For TaNb3P4 (C2), we search for the strain along [100] under uniaxial stress that gives a mean nearest-neighbour distance of 2.486 Å, within 0.001 Å. Each run uses LDA in SIESTA. We pick the answer from -1.5, -1, -0.5 and 0 %, because those are the only settings we can run.

Starting at 0 %, we obtain 2.503 Å. The current value is too high. Physics tells us that stretching a crystal usually moves its atoms apart. On that basis we pick -0.5 % next and get 2.501 Å.

We keep going the same way and try -1 %, which gives 2.494 Å. Fitting a straight line to the last two runs puts the target near -1.57 %. We take -1.5 %, the closest setting, which yields 2.486 Å. This lies within the tolerance, so the search stops here after four runs.